**Tuning the lattice parameter c of MgCdTe2 (P3m1) by pressure**

The task is to find the pressure for which the lattice parameter c of MgCdTe2 (P3m1) equals 7.44 Å, allowing 0.02 Å. Runs are done with SevenNet-l3i5 in SevenNet. Only 0, 2, 4 and 8 GPa can be run, and nothing else is available.

The first calculation, at 0 GPa, comes out at 7.57 Å.

The result is too high, and pressure usually shortens the lattice parameters. Moved to 4 GPa accordingly, which gives 7.35 Å.

A straight line through the last two runs reaches the target at about 2.4 GPa. Nearest available setting is 2 GPa, which gives 7.45 Å.

This is close enough to 7.44 Å, so the search ends here, after three runs.